**Setting the band gap of LuNiSb (half-Heusler) through the share of Lu replaced by Y**

The band gap of LuNiSb (half-Heusler) is to be brought to 0.263 eV, within 0.005 eV. The required share of Lu replaced by Y is found by runs with PBEsol, done in VASP 6.6.1. Available settings: 0, 25, 50, 75 and 100 %. No other settings can be run.

At 50 %, a first value of 0.240 eV is obtained. The value is too low. Which way to go cannot be told from one run. A second run at 0 % gives 0.194 eV.

By a linear estimate, about 75 % is needed. This is rounded to 75 %. There, 0.266 eV is obtained. This lies within the tolerance of the target. The search is finished after three runs.